Which of 9 films that contain oxygen has an ionisation energy of 6.82 eV, to within 0.05 eV? To answer this, the ionisation energy is calculated for individual candidates in turn, using HSE03 in the unnamed code. Prior to these calculations, all structures were relaxed with PBE. The table below lists the band gap of each candidate, as known from earlier calculations.

| candidate | crystal structure | film | band gap (eV) |
|---|---|---|---|
| CO2(001) | P4_12_12 | 9.9 Å | 7.384 |
| TiWO5(100) | Pmn2_1 | 9.5 Å | 2.188 |
| SrTiO3(100) | I4/mcm | 8.3 Å | 3.644 |
| Sr2ZrSnO6(100) | P4/mbm | 11.6 Å | 3.489 |
| ZnAlInO4(11-20) | R3m | 6.6 Å | 2.980 |
| NaNbO3(10-11) | R-3 | 17.9 Å | 5.086 |
| V2Tl4O7(10-10) | P-3m1 | 15.8 Å | 3.361 |
| Ba2MnO3(001) | C2/c | 19.0 Å | 1.700 |
| TiNiO3(0001) | R-3 | 9.2 Å | 3.389 |

Previous results for films that contain oxygen suggest that a larger band gap is mostly accompanied by a higher ionisation energy. The next candidate is chosen on this basis. The initial candidate is NaNbO3(10-11), which gives 7.47 eV. With the result too high, a candidate with a smaller band gap is selected, namely SrTiO3(100) at 3.644 eV. It yields 6.94 eV. A straight line through the last two results puts the target at a band gap of about 3.318 eV. Of the remaining candidates, V2Tl4O7(10-10) comes nearest (3.361 eV), and it gives 6.14 eV. Since the result falls short of the target, the next candidate should have a larger band gap. This is Sr2ZrSnO6(100) (3.489 eV), which gives 6.83 eV. This is the crystal in question, and no further candidates are examined.